Which of 11 crystals that contain zinc has a band gap of 1.170 eV, within 0.050 eV? The band gap is calculated with PW91 in VASP, one candidate at a time.

Here are the mean nearest-neighbour distances of all candidates, taken from earlier calculations.

| candidate | structure | mean nearest-neighbour distance (Å) |
|---|---|---|
| Y2Zn2AuPt | P4mm | 2.8993 |
| ZnCdSeS | R3m | 2.4384 |
| ZnNiCu2 | P4/mmm | 2.5518 |
| Zn2SiSnN4 | Pc | 1.9004 |
| ZnO | wurtzite | 2.0000 |
| Na2TaZnO4 | P-6m2 | 2.0408 |
| CaLiZn2 | F-43m | 2.9269 |
| Zn2SiGeN4 | Pc | 1.8631 |
| Zn6Te2Se3S | P3m1 | 2.4827 |
| Hf4ZnAu | C2/m | 2.9440 |
| Zn2SnO4 | spinel | 2.0398 |

To choose among the candidates, we use what earlier results show for crystals that contain zinc: a larger mean nearest-neighbour distance mostly comes with a smaller band gap.

The search begins with Zn6Te2Se3S, whose band gap is 0.331 eV. Since the value lies below the target, we take Zn2SnO4, whose mean nearest-neighbour distance is smaller at 2.0398 Å. Its result is 0.410 eV. The value falls short, so the next choice is Zn2SiGeN4, with a smaller mean nearest-neighbour distance of 1.8631 Å. It comes out at 2.381 eV. Through the last two results a straight line suggests a mean nearest-neighbour distance near 1.9717 Å. ZnO, at 2.0000 Å, is the nearest of the remaining candidates and gives 0.747 eV. The linear estimate from the last two results is a mean nearest-neighbour distance of about 1.9646 Å. The closest remaining candidate is Zn2SiSnN4 (1.9004 Å). It gives 1.184 eV. The result is within the tolerance. This is the crystal we were searching for.